Adjustment of strain along [100] under uniaxial stress to reach a target transverse strain in Sc6AlInN8 (Pmmm)

To establish the strain along [100] under uniaxial stress that gives Sc6AlInN8 (Pmmm) a transverse strain of -0.30 %, within 0.03 %, a series of PBE calculations is run in VASP. Calculations are available only at -1.5, -0.75, +0.75 and +1.5 %.

The search begins at -0.75 %, where the result is 0.16 %. The value obtained so far is too high. Since a crystal that is stretched in one direction usually shrinks across it, the next setting is +1.5 %, which gives -0.30 %. This satisfies the tolerance. The search therefore ends, having required two runs in total.